## Adjustment of biaxial strain in the (100) plane to reach a specified density for TiCu (P4/nmm)

A target density of 6.52 g/cm³ for TiCu (P4/nmm), within 0.01 g/cm³, is approached by varying the biaxial strain in the (100) plane, with each run computed using r2SCAN in the unnamed plane-wave code. The accessible settings were limited to -2.4, -1.2, 0, +1.2 and +2.4 %, and no intermediate values were considered.

A value of 6.56 g/cm³ results from the initial calculation at 0 %.

+1.2 % was tried next, because the value so far was too high and stretching a crystal usually lowers its density. It gave 6.50 g/cm³.

No setting meets the tolerance. The neighbouring settings 0 % and +1.2 % give results either side of the target of 6.52 g/cm³, but neither lies close enough. The nearer is +1.2 %, with 6.50 g/cm³, and a straight line between the two results reaches 6.52 g/cm³ at about +0.8 %.